We search 13 crystals that contain magnesium for a mean nearest-neighbour distance of 2.4312 Å, allowing 0.0300 Å. One candidate at a time is calculated with r2SCAN in VASP.

Known values of the mean atomic mass for the candidates are listed here.

```
candidate          mean atomic mass (u)
Mg4TiSnO8 (F-43m)                  28.0
MgHg2PbTe4 (R3m)                  142.9
MgZnCd2S4 (P3m1)                   55.3
MgGe3O7 (C2)                       32.2
MgCdO2 (Pmmn)                      42.2
Mg2AlCuS4 (I-42m)                  33.4
MgZn2Se3 (Imm2)                    65.3
Mg2Zn3O5 (Imm2)                    32.5
MgGeAs2 (R-3m)                     61.7
MgCdCu2O4 (P4mm)                   41.0
MgHgSe2 (P3m1)                     95.7
MgZn2S3 (R3m)                      41.9
MgZn2O3 (I-4m2)                    33.8
```

Earlier results hold a useful trend for crystals that contain magnesium. Their mean nearest-neighbour distances mostly rise with their mean atomic masses, so a higher mean atomic mass points to a larger mean nearest-neighbour distance, and this guides the choice.

The first candidate is MgZn2O3, with a mean nearest-neighbour distance of 1.9697 Å. Too low, so we move to a higher mean atomic mass. For MgZn2Se3, with 65.3 u, the result is 2.4709 Å. Linear estimate for the mean atomic mass: about 62.8 u. The nearest remaining candidate, MgGeAs2 at 61.7 u, gives 2.6775 Å. For MgGeAs2, the result lies further from the target than before. This shows that the mean atomic mass does not determine everything. To bring the value down, MgCdCu2O4 is chosen (mean atomic mass 41.0 u, lower). Result: 1.9906 Å. A straight line through the last two points reaches the target at a mean atomic mass near 54.3 u. Closest among the rest is MgZnCd2S4, with 55.3 u, giving 2.4401 Å. Its value matches the target of 2.4312 Å within the tolerance, so this is the crystal we were looking for.